Using PET-OMat-S in UPET, we searched for the share of In replaced by Al giving a bulk modulus of 74 GPa for In2AsP (Cm), to within 1 GPa. The search was limited to the settings for which runs were possible, namely 16.7, 66.7, 83.3 and 100 %.

The first run, at 66.7 %, gave 67 GPa. As the value was too low and the direction unclear, we made a second run at 16.7 %. The result was 56 GPa. A linear estimate from the last two runs put the target near 99 %, so we ran at 100 %, the closest setting available. It gave 74 GPa. The value was within the tolerance, which ended the search.

The runs are listed below in the order in which they were done.

\begin{tabular}{lr}
\hline
share replaced (\%) & bulk modulus (GPa) \\
\hline
66.7 & 67 \\
16.7 & 56 \\
100 & 74 \\
\hline
\end{tabular}